The pressure is varied until the density of SnGeSiC (Cm) equals 6.0 g/cm³ to within 0.1 g/cm³. Each run is a calculation with AM05 in VASP. Calculations are available only at the following settings: 0, 5, 10 and 20 GPa.

Starting at 0 GPa, the value obtained is 5.3 g/cm³.

With the value too low, the relation that pressure raises the density determines the side on which to continue. The run at 5 GPa returns 5.7 g/cm³.

Fitting a straight line to the two most recent runs gives an estimate of about 8.7 GPa. The nearest setting that can be used is 10 GPa, where the result is 6.0 g/cm³.

The deviation from 6.0 g/cm³ is within the tolerance. The search is therefore complete after three runs.